## Finding the biaxial strain in the (100) plane that gives CdPb3Se4 (C2/m) a set minimum direct gap

CP2K calculations with PBE guide the search. The target is a minimum direct gap of 0.85 eV for CdPb3Se4 (C2/m), within 0.01 eV. We vary the biaxial strain in the (100) plane. We restrict the search to the settings we can compute, which are -1.5, 0, +1.5 and +3 %.

The search starts at 0 %, with a result of 0.79 eV. We fall short of the target. A second run at +1.5 % shows the direction. It gives 0.85 eV. The result is within the tolerance, so no further run is needed.